# Controlling the mean nearest-neighbour distance of NbW2Mo3 (C2/m) by biaxial strain in the (001) plane

Calculations with PET-MAD-S 1.6 in UPET 0.3.1 serve to find the biaxial strain in the (001) plane that brings the mean nearest-neighbour distance of NbW2Mo3 (C2/m) to 2.7425 Å, to within 0.0007 Å. Calculations are available only at -1.6, -0.8, 0, +0.8 and +1.6 %, so the answer must be chosen from these settings.

At -0.8 %, the starting point, the result is 2.7310 Å. Because stretching a crystal usually moves its atoms apart, a value that is too low calls for a move to 0 %. That setting gives 2.7388 Å.

Moving on in the same direction to +1.6 % gives 2.7442 Å, since the previous step had not gone far enough. A straight line through the two latest results gives about +1.10 % for the target. The nearest available setting, +0.8 %, yields 2.7425 Å. With this result inside the tolerance, the search stops.